Which of 11 crystals of space group P2_12_12 has a band gap of 0.663 eV, within 0.100 eV? The band gap is calculated for one candidate at a time with PBE in VASP 6.6.1.

Earlier calculations provide the mean nearest-neighbour distance for all candidates, shown in the table.

| candidate | mean nearest-neighbour distance (Å) |
|---|---|
| WMoC | 2.11 |
| ZrTiO4 | 1.97 |
| FeRuSb4 | 2.60 |
| GeSnO4 | 1.95 |
| HfSnO4 | 2.05 |
| ZrTiS4 | 2.39 |
| ZrHfO4 | 2.05 |
| ZrGeO4 | 1.94 |
| HfTiO4 | 1.96 |
| ZrSiO4 | 1.83 |
| LuSbO4 | 2.03 |

The choice is guided by a trend seen in earlier results for crystals of space group P2_12_12: those with a larger mean nearest-neighbour distance mostly show a smaller band gap. The search starts with ZrTiO4, whose band gap comes out as 2.664 eV. Too high, so ZrTiS4 is tried next, with a larger mean nearest-neighbour distance of 2.39 Å. Its result is 0.597 eV. Since the value is within the tolerance, this crystal is the answer, and no further crystals need to be checked.